This search finds the pressure that brings the band gap of CdSe (zinc blende) to 0.51 eV, with a tolerance of 0.01 eV. All runs were done with LDA in CP2K 2026.2. Only the settings 0, 1, 2, 3 and 4 GPa can be used here, so any value in between has to be judged from these runs.

The first run, at 2 GPa, gives 0.44 eV. The value is below the target. With only one point we cannot tell the direction, so we try 4 GPa, which gives 0.51 eV. This falls inside the tolerance, so no further runs are needed. In total the search took two runs.